Selecting a crystal from crystals that contain aluminium by its band gap

Goal: one of 8 crystals that contain aluminium with a band gap of 1.2 eV, within 0.2 eV. Candidates are calculated singly with G0W0@r2SCAN in VASP 6.6.1. Before these calculations, I relaxed the crystal structures with PBEsol.

The table below lists the mean atomic mass of each candidate, which is already known.

<table>
<tr><th>candidate</th><th>mean atomic mass (u)</th></tr>
<tr><td>Na2AlH4ClO4 (P4/nmm)</td><td>15</td></tr>
<tr><td>AlAgS2 (I-42d)</td><td>50</td></tr>
<tr><td>NbAlO4 (P2_12_12)</td><td>31</td></tr>
<tr><td>Al2BAs3 (Imm2)</td><td>48</td></tr>
<tr><td>AlGaSbAs (R3m)</td><td>73</td></tr>
<tr><td>AlGa2Ag3O6 (C2/m)</td><td>49</td></tr>
<tr><td>AlGaAsP (R3m)</td><td>51</td></tr>
<tr><td>Li3AlGa2O6 (P-31m)</td><td>24</td></tr>
</table>

The choice follows what earlier results show for crystals that contain aluminium, namely that the band gap tends to fall as the mean atomic mass rises.

I start with Na2AlH4ClO4, which gives 7.8 eV. Above the target. A crystal with a higher mean atomic mass comes next, AlGaSbAs with 73 u, giving 1.1 eV. This is the crystal I was looking for, so the search ends here.